A search of crystals that contain indium for a specified band gap

We sought, among 14 crystals that contain indium, a crystal with a band gap of 0.638 eV to within 0.090 eV. Candidates were calculated one after another with PBEsol using Quantum ESPRESSO 7.5. Structural relaxation had been carried out beforehand using PBE.

Below, each candidate is listed together with its known mean atomic mass.

| candidate | structure | mean atomic mass (u) |
|---|---|---|
| Sc3InN4 | R-3m | 38.2 |
| Al2GaInN4 | P-4m2 | 36.8 |
| GaIn2BN4 | Pm | 45.8 |
| InTlBrCl | P4mm | 108.6 |
| AlInO3 | C2/m | 38.0 |
| AlGa2InSe6 | R3 | 75.5 |
| LiInTe2 | I4/mcm | 94.2 |
| MgZnIn4N4F4 | F-43m | 48.6 |
| InHgO | Cmme | 110.5 |
| AlInCu2Se4 | P-3m1 | 73.1 |
| ScInF6 | P-3m1 | 34.2 |
| Ga2InN3 | P3m1 | 49.4 |
| GaIn2Sb3 | P3m1 | 110.8 |
| AlInO3 | R3c | 38.0 |

Among crystals that contain indium, a higher mean atomic mass has mostly been found together with a smaller band gap in earlier results, and the selection of candidates was guided accordingly.

For LiInTe2, the first candidate, the calculation yields 0.396 eV.

As the result falls short of the target, we turned to a crystal with a lower mean atomic mass, namely AlGa2InSe6 (75.5 u), which yields 0.000 eV.

The value for AlGa2InSe6 departs further from the target, against the expected trend, so the mean atomic mass evidently does not determine the outcome alone. As the result falls short of the target, we turned to a crystal with a lower mean atomic mass, namely Ga2InN3 (49.4 u), which yields 0.334 eV.

Since the result is too low, Sc3InN4, whose mean atomic mass is lower at 38.2 u, was calculated next, giving 0.633 eV.

The result lies within the tolerance, and this crystal is therefore the one sought.